Calculations with PBEsol in GPAW, one candidate at a time, are used to find which of 10 crystals with the rock-salt structure has a band gap of 4.589 eV, allowing 0.200 eV. These calculations started from structures already relaxed with r2SCAN. The following table gives the known mean atomic mass for every candidate.

```
candidate  mean atomic mass (u)
GaN                        41.9
LiCl                       21.2
GaSb                       95.7
MgTe                       76.0
YS                         60.5
AlN                        20.5
MgO                        20.2
GaP                        50.3
NbN                        53.5
NaBr                       51.4
```

Among crystals with the rock-salt structure, the mean atomic mass and the band gap tend to move in opposite directions in earlier results, so a higher mean atomic mass points to a smaller band gap. This helps decide where to look.

The first candidate is NaBr, and its band gap comes out at 4.035 eV. The result falls short, which calls for a crystal with a lower mean atomic mass. The choice falls on GaN, at 41.9 u, and the calculation gives 0.458 eV. Contrary to the rule of thumb, GaN lands further from the target, a reminder that the mean atomic mass does not tell the whole story. The search continues from here. Being too low, the result points towards a lower mean atomic mass, so MgO is tried next. Its mean atomic mass is 20.2 u, and it yields 4.697 eV. With that, the target of 4.589 eV is met within the tolerance, and the search has found its crystal after three runs.